The task is to find, among 11 films that contain selenium, one with a minimum direct gap of 0.32 eV, give or take 0.06 eV. Candidates are calculated one by one with PBE in the unnamed code.

Earlier calculations already give the mean nearest-neighbour distance of each candidate, as the table below shows.

```
candidate	crystal structure	film	mean nearest-neighbour distance (Å)
HfPtSe2S2(110)	Imm2	10.6 Å	2.458
Pb3Se2S(001)	Immm	19.6 Å	2.964
NaLaSeO(11-20)	R3m	6.0 Å	2.466
Pt3Te4Se2(010)	Cm	4.0 Å	2.499
GeSnTeSe(11-20)	R3m	19.1 Å	2.760
Pb6Te2SeS3(110)	P2/m	3.8 Å	2.767
AlAgSe2(110)	I-42d	10.7 Å	2.442
LuYSe2F2(11-20)	R-3m	6.1 Å	2.456
Pb7SeS6(100)	C2/m	8.6 Å	2.746
Sc2GeTe3Se(100)	Imm2	11.6 Å	2.702
PtTeSe(11-20)	P3m1	3.9 Å	2.524
```

The choice is guided by what earlier results show for films that contain selenium: those with a larger mean nearest-neighbour distance mostly have a smaller minimum direct gap.

The search opens with Pb7SeS6(100), and the result is 0.78 eV. To bring the value down, the next choice has a larger mean nearest-neighbour distance: Pb3Se2S(001), at 2.964 Å, giving 0.32 eV. This is the crystal being sought, so the search ends here.